A series of PBEsol calculations with VASP 6.6.1 was used to identify the pressure at which the density of Zn2Cu4GeSnSe8 (C2) comes to 5.71 g/cm³, within 0.01 g/cm³. Calculations are available only at the following settings: 0, 0.5, 1 and 1.5 GPa.

At 1 GPa, the calculation gives 5.76 g/cm³. It is known that pressure raises the density. As the value so far was too high, the search moved to 0 GPa, where the result was 5.67 g/cm³. A linear estimate from the last two results places the target near 0.44 GPa. At the closest available setting, 0.5 GPa, we obtain 5.71 g/cm³. This agrees with the target of 5.71 g/cm³ within the tolerance, and the search ends after three runs.